### Screening of crystals of space group P3m1 that contain nitrogen for a given bulk modulus

Among 12 crystals of space group P3m1 that contain nitrogen, one with a bulk modulus of 121.2 GPa (tolerance 7.0 GPa) is sought. Candidates are calculated one by one using SevenNet-0 in SevenNet. Table of volumes per atom for all candidates, taken from earlier calculations:

```
candidate,volume per atom (Å³)
YScAl2In2N6,11.62
Al3P2N,17.03
ZrHfTiN3,11.21
ZrWN,14.07
Zr2HfTi3N6,10.86
TaNbCN,11.24
TiWN,11.95
ScAlIn2N4,14.33
Al3AsN2,13.52
VW7N8,10.17
HfWN,13.66
ScAl4GaN6,11.43
```

In earlier results for crystals of space group P3m1 that contain nitrogen, volumes per atom and bulk moduli mostly moved in opposite directions: a larger volume per atom, a lower bulk modulus. This trend guides the selection here. The search begins with YScAl2In2N6, for which the result is 182.1 GPa. The value exceeds the target. Next is Al3AsN2, which has a larger volume per atom (13.52 Å³). Result: 121.0 GPa. That matches the target of 121.2 GPa, so this crystal is the one sought. The search is complete after two runs.